Strain along [001] under uniaxial stress as a handle on the magnetocrystalline anisotropy per volume of LaMnGe (P4/nmm)

The question here is which strain along [001] under uniaxial stress brings the magnetocrystalline anisotropy per volume of LaMnGe (P4/nmm) to 1.801 MJ/m³, with a tolerance of 0.020 MJ/m³. The runs were done with LDA in the unnamed code. Keep in mind that runs can be done only at -2, -1, 0, +1 and +2 %.

Our first run is at -2 %. It yields 1.347 MJ/m³. Since the first run already used a setting at the edge of the range and gave too low a value, only one direction is left. The run with -1 % gives 1.481 MJ/m³.

A straight line through the two latest results hits the target at about +1.4 %. The closest setting is +1 %, with a result of 1.718 MJ/m³. A linear estimate from the last two runs puts the target near +1.7 %. We run at +2 %, the closest setting available, and get 1.803 MJ/m³. That is close enough to the target of 1.801 MJ/m³, and the search stops.